We ask at which strain along [11-20] under uniaxial stress the volume per atom of CdZnS2 (P3m1) reaches 22.11 Å³, within 0.01 Å³. We answer this with PET-OMAD-S calculations in UPET. Calculations are available only at 0, +1, +2 and +3 %.

The initial setting is 0 %. It yields 21.90 Å³. The current result is too low. It is known that stretching a crystal usually gives it more volume. This points to +1 %, which yields 21.98 Å³. We draw a straight line through the last two results. It reaches the target at about +2.6 %. At +3 %, the nearest option, we obtain 22.11 Å³. This is within the tolerance, so no further run is needed.